Which of 15 films with (110) faces has an ionisation energy of 6.961 eV, to within 0.100 eV? Each candidate is calculated in turn with r2SCAN in the unnamed code. Previously calculated values of the band gap are as follows for each candidate.

```
candidate      crystal structure                    film  band gap (eV)
BeO(110)                P4_2/mnm                  11.4 Å            6.1
InAgSe2(110)               I-42d                   8.6 Å            1.4
NiMoO4(110)                 Cmcm                  14.1 Å            1.2
BN(110)              zinc blende                  11.5 Å            3.1
CdGeAs2(110)               I-42d                   8.4 Å            0.8
HfCu2Se3(110)               C2/m                   7.5 Å            1.3
In2Ge2O7(110)               C2/m                   5.2 Å            2.4
Ga3AsN2(110)              Cmc2_1                  10.3 Å            1.6
HfNiGe(110)         half-Heusler                   8.2 Å            0.2
BeSe(110)            zinc blende                  14.6 Å            2.9
SrF2(110)               fluorite                   4.1 Å            6.7
V2Cd2O7(110)                C2/m                   5.5 Å            3.1
KNaSe(110)          half-Heusler                   5.2 Å            2.4
ThSiO4(110)                    –  13 Å, O at the surface            4.8
ZnCdO2(110)               P4/mmm                   9.2 Å            0.3
```

The choice is guided by earlier results for films with (110) faces: in these, the ionisation energy is mostly higher where the band gap is larger.

First, NiMoO4(110) is calculated: 5.298 eV. This is too low, so a crystal with a larger band gap is tried next: BN(110), whose band gap is 3.1 eV. It gives 6.892 eV. This is the crystal that matches 6.961 eV, so the search finishes here.